Here we search among crystals. There are 14 crystals with the wurtzite structure to choose from. We want a lattice parameter a of 2.5378 Å (within 0.0500 Å). Each calculation uses GPAW with rSCAN and covers one candidate.

We already know the mean atomic mass for every candidate. Here it is:

| candidate | mean atomic mass (u) |
|---|---|
| GaN | 41.87 |
| LiF | 12.97 |
| CdS | 72.23 |
| GaP | 50.35 |
| InAs | 94.87 |
| AlSb | 74.37 |
| CdSe | 95.69 |
| BN | 12.41 |
| GePb | 139.91 |
| LiCl | 21.20 |
| GaAs | 72.32 |
| ZnSe | 72.18 |
| LiI | 66.92 |
| MgSe | 51.64 |

For crystals with the wurtzite structure, past results show a trend. When the mean atomic mass is higher, the lattice parameter a is mostly larger as well. We let this guide the search. Our first calculation is for LiF. It gives 3.1016 Å. Above the target, so the next candidate should have a lower mean atomic mass. BN, at 12.41 u, gives 2.5379 Å. This crystal is the one we were looking for.